We ask at which biaxial strain in the (001) plane the volume per atom of AlGa2As3 (Imm2) reaches 23.71 Å³, within 0.04 Å³, and answer this with PBE calculations in CP2K. Runs are available at -1.5, -0.75, 0, +0.75 and +1.5 % and at no other settings.

Our first calculation was done at 0 %. It yields 23.90 Å³. The value so far is too high. Since stretching a crystal usually gives it more volume, the next run moved to -1.5 %, which gave 23.49 Å³. A straight line through the last two runs reaches the target at about -0.70 %. The nearest available setting is -0.75 %, which gives 23.69 Å³. The result falls within the tolerance, so this setting is the one we keep.